We search for the pressure at which the lattice parameter c of Si5Ge3Sn2 (R3m) equals 50.5950 Å within 0.0200 Å, using PET-OMAD-S in UPET. Runs can only be done at 0, 0.5, 1 and 2 GPa. Nothing in between is available.

The first run, at 0 GPa, gives 50.6859 Å.
The value so far is too high. Since pressure usually shortens the lattice parameters, the next run moves to 1 GPa, which gives 50.4854 Å.
A straight line through the two latest runs crosses the target at about 0.45 GPa. The run at 0.5 GPa, nearest to this, gives 50.5834 Å.
This meets the tolerance, which ends the search after three runs.

Below, the runs discussed above are listed in the sequence in which they were performed.

| pressure (GPa) | c (Å) |
|---|---|
| 0 | 50.6859 |
| 1 | 50.4854 |
| 0.5 | 50.5834 |